**TiS (WC type): adjusting the strain along [0001] under uniaxial stress to reach a set mean nearest-neighbour distance**

The task in this exercise is to find the strain along [0001] under uniaxial stress that brings the mean nearest-neighbour distance of TiS (WC type) to 2.443 Å, to within 0.001 Å, using PBEsol as implemented in VASP 6.6.1. Calculations are available only at the following settings: -2, -1, 0, +1 and +2 %.

We begin at 0 % and obtain 2.449 Å. So far the result is too high. We know that stretching a crystal usually moves its atoms apart. Following that, the next run uses -2 % and yields 2.437 Å. Next, a straight line through the two latest points suggests about -1.0 %. The nearest available choice, -1 %, yields 2.443 Å. Here the result meets the target within the tolerance, and the search is complete after three runs.

For reference, all runs from this exercise are collected here in the order they were carried out.

\begin{tabular}{lr}
\hline
strain (\%) & mean nearest-neighbour distance (Å) \\
\hline
0 & 2.449 \\
-2 & 2.437 \\
-1 & 2.443 \\
\hline
\end{tabular}